### A crystal with a chosen mean nearest-neighbour distance among crystals that contain oxygen

Here is how I searched the 10 crystals that contain oxygen for one with a mean nearest-neighbour distance of 2.012 Å, to within 0.010 Å. Each mean nearest-neighbour distance was calculated separately with SevenNet-l3i5+D3(BJ) in SevenNet. Below is a table of the candidates with their mean atomic mass, known in advance.

| candidate | structure | mean atomic mass (u) |
|---|---|---|
| LaScTa2O8 | P2 | 56 |
| LuBiS2O | P4/nmm | 93 |
| BaSrZrHfO6 | Pmmm | 59 |
| LaMg2TaO6 | C2/m | 46 |
| YInO3 | R32 | 50 |
| AgBiO2 | R-3m | 87 |
| MgCd3O4 | P-43m | 53 |
| Sr3TaIn3Si2O14 | P321 | 46 |
| ScZr2TaO8 | I-4 | 45 |
| Sc2AlGaO6 | P-6m2 | 28 |

Earlier results for crystals that contain oxygen show that those with a higher mean atomic mass mostly have a larger mean nearest-neighbour distance, and I used this to guide the choice. My first choice was Sc2AlGaO6, and its mean nearest-neighbour distance turned out to be 1.943 Å. That is too low, so next I took a crystal with a higher mean atomic mass: ScZr2TaO8, whose mean atomic mass is 45 u. It gave 2.022 Å. That matches 2.012 Å, so this crystal is the one the search was after.